**Which of the indium vacancies in crystals that contain phosphorus reaches a wanted defect formation energy**

The question is which of 10 indium vacancies in crystals that contain phosphorus reaches a defect formation energy of 2.13 eV, within 0.06 eV. I compute the candidates one by one with MACE-MPA-0 in MACE.

From earlier calculations, I already have the outward shift of the neighbours for every candidate:

```json
[
  {"candidate": "Al2InAsP2", "crystal structure": "Imm2", "defect": "In vacancy, cell of 29 atoms", "mean outward shift of neighbours (Å)": -0.3},
  {"candidate": "Ga2InP3", "crystal structure": "I-4m2", "defect": "In vacancy, cell of 29 atoms", "mean outward shift of neighbours (Å)": -0.2},
  {"candidate": "GaIn4P5", "crystal structure": "R3m", "defect": "In vacancy (site 4 of 4), cell of 29 atoms", "mean outward shift of neighbours (Å)": -0.2},
  {"candidate": "In6SbAsP4", "crystal structure": "Pm", "defect": "In vacancy (site 1 of 6), cell of 23 atoms", "mean outward shift of neighbours (Å)": -0.2},
  {"candidate": "In4Sb3P", "crystal structure": "P-43m", "defect": "In vacancy, cell of 31 atoms", "mean outward shift of neighbours (Å)": -0.3},
  {"candidate": "In5As4P", "crystal structure": "R3m", "defect": "In vacancy (site 4 of 5), cell of 29 atoms", "mean outward shift of neighbours (Å)": -0.3},
  {"candidate": "Al2In2PN3", "crystal structure": "Pm", "defect": "In vacancy (next to 2 N and 2 P), −2.4% biaxial strain in the (001) plane, cell of 31 atoms", "mean outward shift of neighbours (Å)": -0.3},
  {"candidate": "AlIn2As2P", "crystal structure": "Imm2", "defect": "In vacancy, cell of 29 atoms", "mean outward shift of neighbours (Å)": -0.3},
  {"candidate": "In5Sb2AsP2", "crystal structure": "Cm", "defect": "In vacancy (site 2 of 5), cell of 29 atoms", "mean outward shift of neighbours (Å)": -0.6},
  {"candidate": "AlIn6As6P", "crystal structure": "Cm", "defect": "In vacancy (site 5 of 6), cell of 27 atoms", "mean outward shift of neighbours (Å)": -0.3}
]
```

Earlier results for indium vacancies in crystals that contain phosphorus show that those with a larger outward shift of the neighbours mostly have a higher defect formation energy. I used this to choose among the candidates.

1. The In vacancy in AlIn2As2P comes first, and its defect formation energy is 2.48 eV.
2. Too high, so next comes the In vacancy in In5Sb2AsP2 with a smaller outward shift of the neighbours of -0.6 Å, giving 2.10 eV.

This is the crystal I was looking for.